### Looking through films with (11-20) faces for the right ionisation energy

Using GPAW with WC, I went through 11 films with (11-20) faces one at a time to find one with an ionisation energy of 4.7 eV, within 0.1 eV. All structures come from an earlier relaxation with PBE.

Earlier calculations give the band gap of every candidate, listed below.

```
candidate         crystal structure    film  band gap (eV)
Li2HfF6(11-20)                P-31m  10.1 Å          4.478
In2CS(11-20)                    R3m   5.8 Å          0.356
LiTaO3(11-20)                   R3c  10.4 Å          3.399
CsRbH2(11-20)                  R-3m   4.4 Å          2.411
Al3SbAs2(11-20)                P3m1   4.2 Å          1.789
ZnTe(11-20)                wurtzite   6.5 Å          2.020
Ga2AsN(11-20)                  P3m1   7.3 Å          0.568
GaP(11-20)                 wurtzite   5.8 Å          1.140
InBBiAs(11-20)                  R3m   4.1 Å          0.828
AlGaPN(11-20)                   R3m   5.3 Å          0.623
SnPb2SeS2(11-20)               P3m1   6.4 Å          0.579
```

Earlier results for films with (11-20) faces show that those with a larger band gap mostly have a higher ionisation energy as well. That guides which candidate to try.

Candidate 1 is Al3SbAs2(11-20), with an ionisation energy of 5.4 eV.

Too high. Going to a smaller band gap, I picked GaP(11-20) (1.140 eV), which gives 5.7 eV.

Against the rule of thumb, GaP(11-20) moved away from the target. Band gap is a guide, not the whole story. To lower the result, the search moves to a smaller band gap with In2CS(11-20) (0.356 eV), which gives 4.7 eV.

That matches the target of 4.7 eV, and the search is done after three runs.